The task is to set the share of Sc replaced by Ga so that the density of Sc2O3 (R-3c) is 5.089 g/cm³, give or take 0.100 g/cm³. We use PBEsol calculations in VASP. Only the following settings are possible for the runs: 0, 25, 50, 75 and 100 %.

At 100 %, the first run gives 6.394 g/cm³.

The search started at one end of the range, and the result was too high. That leaves only the settings on one side. I chose 50 % for the next run. The result was 5.088 g/cm³. This is within the tolerance of the target, so the search ends.